**Finding the right bulk modulus among crystals that contain oxygen**

This section looks for a crystal among 15 crystals that contain oxygen whose bulk modulus is 147.1 GPa, give or take 6.0 GPa. Candidates are calculated one by one with PET-MAD-S 1.6 in UPET 0.3.1. From earlier calculations, we have the following values of volume per atom for the candidates.

| candidate | structure | volume per atom (Å³) |
|---|---|---|
| Ba2TaInO6 | P4/mmm | 14.4 |
| Al2WSnO8 | Cm | 11.8 |
| SO3 | R-3c | 7.6 |
| RuO2 | rutile | 10.4 |
| PtSnO2 | R-3m | 14.4 |
| WS2O | P6/mmm | 22.3 |
| Co2PdPbO4 | P2/m | 11.4 |
| MoGePbO6 | P312 | 13.5 |
| ZrGeO4 | I4_1/a | 10.5 |
| GaTlAg2O4 | P-3m1 | 13.9 |
| Ba2HfNbO6 | P4/mmm | 14.2 |
| WGe4PbO8 | P2/m | 16.0 |
| Cu2O | Pn-3m | 12.7 |
| TaWO4 | Cmmm | 11.4 |
| Ti3WO8 | P2/m | 10.6 |

For crystals that contain oxygen, a larger volume per atom has mostly gone along with a lower bulk modulus in earlier results. That trend guides which candidate to try.

Our first calculation, for SO3, yields 208.0 GPa. Too high, so a larger volume per atom is called for. The next choice is Ti3WO8, at 10.6 Å³, and it yields 222.8 GPa. Against the rule of thumb, the result for Ti3WO8 moved away from the target, so the volume per atom is clearly not all that counts. The search continues. Since the result is above the target, the next candidate should have a larger volume per atom. We pick Ba2TaInO6 (14.4 Å³), which gives 144.9 GPa. This is the crystal we were looking for, so the search stops here.